This memo records a search among 17 crystals that contain cadmium for an elastic constant C12 of 26.8 GPa within 3.0 GPa, calculating one candidate at a time with PBEsol in VASP.

For each candidate, volume per atom is already available from earlier calculations:

| candidate | structure | volume per atom (Å³) |
|---|---|---|
| Cd4TeSeS2 | P3m1 | 27.85 |
| HgCdSe2 | P-4m2 | 28.63 |
| Li2CdIr | F-43m | 15.13 |
| Zn3CdO4 | P-4m2 | 12.83 |
| ZnCd3Te2Se2 | P3m1 | 29.61 |
| BeCd2Te3 | P3m1 | 30.07 |
| CdAu3Pb | P3m1 | 21.50 |
| CdCN2 | R-3m | 13.11 |
| Cd2SiSnP4 | I-4 | 22.95 |
| CdTiO3 | R3c | 11.24 |
| K4CdAs2 | R-3m | 37.52 |
| Cd2HgTe2S | P3m1 | 31.10 |
| ZnCd3Te4 | P-43m | 32.54 |
| CdZnS2 | P-4m2 | 21.87 |
| Zn2CdSe3 | P3m1 | 24.25 |
| InCdBiTe | R3m | 36.15 |
| MgZn2Cd3S6 | P3m1 | 22.51 |

The choice of candidate follows a trend seen in earlier results for crystals that contain cadmium. There, a larger volume per atom mostly comes with a lower elastic constant C12.

1. Candidate 1: HgCdSe2. Result: 32.6 GPa.
2. To bring the value down, a crystal with a larger volume per atom is taken: BeCd2Te3, at 30.07 Å³. Its result is 30.7 GPa.
3. Since the value exceeds the target, Cd2HgTe2S is chosen next for its larger volume per atom of 31.10 Å³. Result: 36.0 GPa.
4. The rule of thumb fails for Cd2HgTe2S, whose result moved away from the target. The volume per atom is not the sole influence. Further candidates follow. To bring the value down, a crystal with a larger volume per atom is taken: ZnCd3Te4, at 32.54 Å³. Its result is 37.0 GPa.
5. The result for ZnCd3Te4 moved away from the target, contrary to the rule of thumb. The volume per atom is therefore not the only factor. The search continues. To bring the value down, a crystal with a larger volume per atom is taken: InCdBiTe, at 36.15 Å³. Its result is 28.2 GPa.

This crystal is the one sought. The search is complete.